**Strain along [0001] under uniaxial stress and the band gap of GaInAsP (P3m1)**

The aim is to find the strain along [0001] under uniaxial stress for which GaInAsP (P3m1) has a band gap of 0.154 eV, to within 0.005 eV. Calculations with PBE, carried out in GPAW, serve this purpose. Structural relaxation preceded these calculations and was performed with PBEsol. The set of permitted settings comprises -3, -2, -1 and 0 % and nothing beyond these.

The starting point is -1 %, which gives 0.209 eV.
The result lies above the target. Since one run alone does not show which way to go, a further calculation follows at 0 %. It yields 0.155 eV.
This value lies within the tolerance, and the search concludes.